Target: a shear modulus of 66.0 GPa, within 4.0 GPa. Candidates: 13 crystals that contain titanium. Method: PET-MAD-S 1.6 in UPET, one calculation per candidate.

Each candidate's formation energy is available from earlier work, summarised here:

```
candidate          formation energy (eV/atom)
ScTiH4 (R-3m)                         -0.6034
La2TiMoN4 (P-6m2)                     -1.1672
Ti8CN3 (P2/m)                         -1.3179
TiP (rock salt)                       -1.2236
Ti3Nb2Al11 (P4mm)                     -0.4244
Ti3NbSi4 (Pmmm)                       -0.4807
TiN (rock salt)                       -1.9928
Ti4VC2N3 (R3m)                        -1.5013
TiInN2 (P4/nmm)                       -0.8191
TiTa5Al2C4 (P3m1)                     -0.7204
TiAl4Cu (I4/mmm)                       0.0194
Zr2HfTiN4 (Cccm)                      -1.9399
Hf2Ti3NbN6 (C2/m)                     -1.8214
```

The choice is guided by a trend seen earlier for crystals that contain titanium: those with a higher formation energy tend to have a lower shear modulus.

The search opens with La2TiMoN4, and the result is 107.3 GPa. Too high, so the next pick has a higher formation energy. That is Ti3NbSi4, at -0.4807 eV/atom, and it comes out at 55.6 GPa. Using a linear estimate, a formation energy of about -0.6188 eV/atom should hit the target. The best match left is ScTiH4, with -0.6034 eV/atom, and its result is 65.0 GPa. That matches 66.0 GPa closely enough, so this crystal is the one.